Question: for which share of P replaced by Sb is the Debye temperature of InP (zinc blende) equal to 308 K, within 5 K? I settle it with calculations at the r2SCAN level in VASP. Only the following settings can be computed: 0, 25, 50, 75 and 100 %.

At 75 % I obtain 218 K. The result falls short of the target. I do not yet know the direction, so I try 100 % next, giving 200 K. The last step went the wrong way, so I try 25 % on the other side. It gives 270 K. The last step went the right way but not far enough, so I go on to 0 %. It gives 305 K. This is within the tolerance, so the search ends here after four runs.